This entry searches 8 films that contain oxygen for an electron affinity of 3.981 eV within 0.200 eV, calculating one candidate at a time by vdW-DF2 in SIESTA. Before these calculations I relaxed the crystal structures with a different method, PBE. The following table collects the band gaps of the candidates, taken from earlier calculations.

| candidate | crystal structure | film | band gap (eV) |
|---|---|---|---|
| SiGeO4(110) | C222_1 | 10.2 Å | 3.7 |
| GeSnO4(010) | Cmmm | 6.6 Å | 1.1 |
| TiVO4(010) | Cmmm | 6.6 Å | 0.2 |
| TiGeO4(010) | Cmmm | 9.8 Å | 0.6 |
| LiNbO3(10-11) | R-3 | 17.3 Å | 3.6 |
| BaSeO4(100) | Pnma | 13.7 Å | 3.3 |
| MgTi2O5(001) | Cmcm | 10.1 Å | 2.1 |
| KCaCO3F(11-20) | P-6m2 | 10.3 Å | 3.9 |

For films that contain oxygen, earlier results show that a smaller electron affinity mostly comes with a larger band gap. This guides my choice among the candidates.

I start with TiVO4(010) and obtain 5.494 eV.

That is too high, so I turn to a crystal with a larger band gap: GeSnO4(010), whose band gap is 1.1 eV. It gives 6.784 eV.

With GeSnO4(010) the value moved the wrong way, which shows that band gap is not the only factor. I carry on. To bring the value down I take BaSeO4(100), whose band gap of 3.3 eV is larger. It yields 2.430 eV.

The linear estimate through the last two points is a band gap of 2.5 eV. The nearest candidate still open is MgTi2O5(001), with 2.1 eV. The result is 4.125 eV.

This is the crystal I was looking for.